I search 10 crystals of three elements for a band gap of 1.99 eV, within 0.10 eV. Each candidate gets its own revTPSS calculation in VASP 6.6.1. I relaxed the crystal structures beforehand with PBE, a different method from the one behind these values. I start from the known mean atomic mass of the candidates, listed here.

| candidate | mean atomic mass (u) |
|---|---|
| Fe5SiB2 (I4/mcm) | 41 |
| Ge7Se5S2 (Immm) | 69 |
| TiSiO4 (P2) | 23 |
| MnSO4 (Cmcm) | 25 |
| InAlN2 (P3m1) | 42 |
| ScIn3O6 (R3) | 49 |
| MgZn2Ni (P4/mmm) | 53 |
| Si3Ge3N8 (Pm) | 30 |
| Al3Cu3Pt2 (P-6m2) | 83 |
| Ta2CN (Pmmm) | 97 |

I let earlier results for crystals of three elements guide the choice. In those, the band gap is mostly smaller where the mean atomic mass is higher.

My first calculation is for TiSiO4 and gives 3.97 eV.

Since the result lies above the target, I pick MgZn2Ni, whose mean atomic mass is higher at 53 u. It gives 0.00 eV.

The linear estimate from the last two results points to a mean atomic mass of about 38 u. Fe5SiB2 is nearest among those left, with 41 u, and comes out at 0.00 eV.

Since the result lies below the target, I pick MnSO4, whose mean atomic mass is lower at 25 u. It gives 1.96 eV.

That is within the tolerance, so this is the crystal the search was for.